Finding a target bulk modulus among crystals that contain aluminium

The task: find, among 9 crystals that contain aluminium, a crystal whose bulk modulus equals 149.4 GPa to within 7.0 GPa. PBEsol calculations in VASP 6.6.1 handle one candidate at a time.

Earlier calculations supply the formation energy for all candidates. We list them in the table below.

| candidate | formation energy (eV/atom) |
|---|---|
| Al3GaAg4O8 (R-3m) | -1.8735 |
| AlP (WC type) | -0.1659 |
| Al3As2N (Cmc2_1) | -0.6737 |
| ScAl3N4 (Pm-3m) | -1.4203 |
| AlGaIn2Sb4 (I-4) | -0.0927 |
| AlB4As4N (R3m) | -0.2474 |
| LuYAl2O6 (P4/mmm) | -3.3116 |
| AlGaS5 (I-4) | -0.5201 |
| Sc3Al2InN6 (P31m) | -1.3605 |

Earlier results on crystals that contain aluminium guide the search. In that group, crystals whose formation energy is higher mostly have a lower bulk modulus.

A first calculation for AlGaIn2Sb4 yields 47.8 GPa.

That is too low, so we take a crystal with a lower formation energy: ScAl3N4, with -1.4203 eV/atom. It gives 241.8 GPa.

A linear estimate from the last two results suggests a formation energy of roughly -0.7880 eV/atom. The closest remaining candidate is Al3As2N (-0.6737 eV/atom), which yields 101.6 GPa.

Too low, so we turn to a lower formation energy and pick Sc3Al2InN6 (-1.3605 eV/atom). The result is 151.3 GPa.

The result satisfies the target 149.4 GPa, so the search ends here. It takes four runs.